# Search over biaxial strain in the (010) plane for a set density of ZrHf2TiO8 (Cmmm)

The question is which biaxial strain in the (010) plane brings the density of ZrHf2TiO8 (Cmmm) to 7.54 g/cm³, within 0.03 g/cm³. Calculations with PBEsol in VASP 6.6.1 answer it. The set of possible settings is limited to -2.4, -1.2, 0, +1.2 and +2.4 %.

The search starts at 0 %. The result is 7.24 g/cm³.

So far the result is too low. Since stretching a crystal usually lowers its density, the next setting is -1.2 %. It gave 7.38 g/cm³.

A straight line through the last two results points to roughly -2.6 %. The next run uses -2.4 %, the nearest setting. It yields 7.53 g/cm³.

This meets the target of 7.54 g/cm³ within the tolerance. The search stops after three runs.

All runs appear below in the order in which they were made.

```
strain (%)  density (g/cm³)
0                      7.24
-1.2                   7.38
-2.4                   7.53
```